# The share of Se replaced by Te at which Ga2Se3 (Cc) attains a prescribed volume per atom

This search seeks the share of Se replaced by Te for which the volume per atom of Ga2Se3 (Cc) equals 27.9 Å³ within 0.3 Å³. All runs are HSE06 calculations in VASP 6.6.1. Only the settings 0, 33.3, 66.7, 83.3 and 100 % are available for calculation.

Run 1 is at 100 % and gives 31.9 Å³. At the starting setting, which lies at one end of the range, the value came out too high. All remaining candidates lie on one side of this setting. Of these, 66.7 % was run next. Its result is 30.1 Å³.

Drawing a straight line through the last two runs gives about 26 %. At 33.3 %, the nearest available setting, the result is 27.8 Å³. This is within the tolerance. The search is complete.

The runs described above are summarized below in the order in which they were performed.

| share replaced (%) | volume per atom (Å³) |
|---|---|
| 100 | 31.9 |
| 66.7 | 30.1 |
| 33.3 | 27.8 |